The biaxial strain in the (110) plane that gives NaMnBi (P4/nmm) a chosen minimum direct gap

This entry records a search for the biaxial strain in the (110) plane at which NaMnBi (P4/nmm) attains a minimum direct gap of 0.44 eV to within 0.01 eV, using PBE in GPAW. For this question the available runs cover -1.5, -0.75, 0, +0.75 and +1.5 % only.

At 0 %, the starting point, the calculation yields 0.51 eV. That is above the target, but one run alone does not reveal the direction to take. A second run at -1.5 % yields 0.56 eV. A linear estimate from the last two results puts the target near +2.10 %, so the next run is at +1.5 %, the closest setting available, and gives 0.44 eV. With this the result falls inside the tolerance, so no further runs are needed.